The question here is which pressure gives SrSe (rock salt) a density of 5.284 g/cm³, to within 0.030 g/cm³. Calculations with PBEsol, run in VASP, are used to answer it. Calculations are available only at the following settings: 0, 2, 4 and 8 GPa.

Run 1 is made at 0 GPa. It gives 4.634 g/cm³. The present result is too low, and pressure raises the density. This points to 4 GPa as the next setting. There the value comes out at 4.994 g/cm³. From the last two results a linear estimate of 7.2 GPa follows. The nearest available setting to this is 8 GPa, which gives 5.290 g/cm³. This value satisfies the tolerance, so the protocol stops at this point.